### Which biaxial strain in the (0001) plane gives NbW2MoS8 (P3m1) the density we want?

I want the density of NbW2MoS8 (P3m1) to come to 6.228 g/cm³, within 0.008 g/cm³, and I search for the biaxial strain in the (0001) plane that achieves this with rev-vdW-DF2 calculations in VASP. I can only run the calculations at -1.5, -1, -0.5 and 0 %, so the answer must be picked from these settings.

I begin with 0 %, which yields 6.174 g/cm³. With the value too low, I look at what we know: stretching a crystal usually lowers its density. This points me to −0.5 %, and that run gives 6.227 g/cm³. The result lies within the tolerance, so I am done after two runs.